This study searches 12 crystals of two elements for an elastic constant C44 of 20 GPa within 3 GPa. Each candidate is evaluated in turn with MACE-MPA-0 as implemented in MACE.

The candidates are listed below together with their volume per atom, as obtained in earlier calculations.

| candidate | structure | volume per atom (Å³) |
|---|---|---|
| Si9Ge | R3m | 20.69 |
| NbCu | CsCl type | 15.23 |
| MgF2 | rutile | 11.42 |
| NbP | I4_1md | 15.54 |
| ZnS | rock salt | 16.51 |
| SnC7 | P-43m | 7.69 |
| Ta3Te4 | P6_3/m | 25.83 |
| Ta2Ag | CdI2 type | 17.88 |
| InNi | CsCl type | 15.60 |
| HgSe | wurtzite | 31.08 |
| MoC | P6_3mc | 11.83 |
| CaIn3 | Cu3Au type | 26.45 |

For crystals of two elements, earlier data suggest that the elastic constant C44 is mostly lower where the volume per atom is larger, which is used to direct the search.

For the first candidate, Si9Ge, the calculated elastic constant C44 is 42 GPa. As this exceeds the target, a crystal with a larger volume per atom is chosen next: Ta3Te4, with 25.83 Å³, which gives 52 GPa. The result for Ta3Te4 moved away from the target, contrary to the rule of thumb, indicating that the volume per atom alone does not determine the outcome. The search therefore continues. Since the result lies above the target, the next candidate should have a larger volume per atom. The choice is HgSe (31.08 Å³), giving 11 GPa. As this falls short of the target, a crystal with a smaller volume per atom is chosen next: CaIn3, with 26.45 Å³, which gives 20 GPa. This crystal therefore meets the criterion of 20 GPa, and the search concludes after four runs.